Using CP2K with LDA, runs at several values of the strain along [0001] under uniaxial stress are made until the volume per atom of NiBi (NiAs type) is within 0.01 Å³ of 18.33 Å³. Runs are available only at the following settings: -2, -1, 0, +1 and +2 %.

At -1 %, the starting point, the result is 18.38 Å³. At this point the value is too high. We know that stretching a crystal usually gives it more volume. Following that, the next choice is -2 %, and the result is 18.33 Å³. The result lies within the tolerance, and the search is finished.